## Matching a desired elastic constant C11 across crystals that contain magnesium

The aim was to identify, among 12 crystals that contain magnesium, a crystal whose elastic constant C11 is 107 GPa to within 9 GPa, with each candidate calculated in turn by PBEsol in the unnamed plane-wave code.

The following table collects the formation energies of the candidates, which are known from earlier calculations.

| candidate | structure | formation energy (eV/atom) |
|---|---|---|
| Mg6TeSeO12 | R-3 | -2.0899 |
| KMgScN2 | P-4m2 | -0.8593 |
| Mg2GeSnAs4 | I-4 | -0.2484 |
| Lu2MgHfO6 | R3 | -3.3809 |
| Mg2AlAgTe4 | I-42m | -0.5549 |
| MgTiSe3 | R-3 | -1.0928 |
| Mg2TiSiO6 | R3 | -2.9032 |
| MgTe3 | P-42_1m | -0.2301 |
| Mg2InCuS4 | I-42m | -0.9568 |
| Lu3MgO | Pm-3m | -1.1671 |
| Mg3Cu3As4 | P-43m | -0.1427 |
| MgSc | CsCl type | -0.0302 |

Among crystals that contain magnesium, a higher formation energy has mostly gone with a lower elastic constant C11 in earlier results, and the choice of candidates is guided by this. A first calculation for Mg2InCuS4 gives 82 GPa. Since the result falls short of the target, we moved to a lower formation energy and calculated Lu3MgO (-1.1671 eV/atom), obtaining 149 GPa. On a linear estimate from the two most recent results, the target corresponds to a formation energy near -1.0353 eV/atom. The closest remaining candidate is MgTiSe3, at -1.0928 eV/atom. Its result is 103 GPa. This crystal is therefore the one that was looked for, and the search ends after three runs.